The objective was a lattice parameter a of 5.30 Å (tolerance 0.01 Å) for PbSb2O6 (P-31m), adjusted through the pressure. Runs were done in UPET 0.3.1 with PET-OMat-S. No runs could be made outside the settings 0, 3, 6 and 12 GPa.

The first run, at 0 GPa, gave 5.38 Å. Because pressure usually shortens the lattice parameters, and because the value so far was too high, the search continued with 3 GPa. This run gave 5.36 Å.

A linear estimate from the last two results put the target at about 12.0 GPa. The run was made at 12 GPa, the closest setting, and gave 5.30 Å. The target of 5.30 Å was met at 12 GPa, with 5.30 Å, after three runs.

A complete log of the runs, in order of execution, follows.

| pressure (GPa) | a (Å) |
|---|---|
| 0 | 5.38 |
| 3 | 5.36 |
| 12 | 5.30 |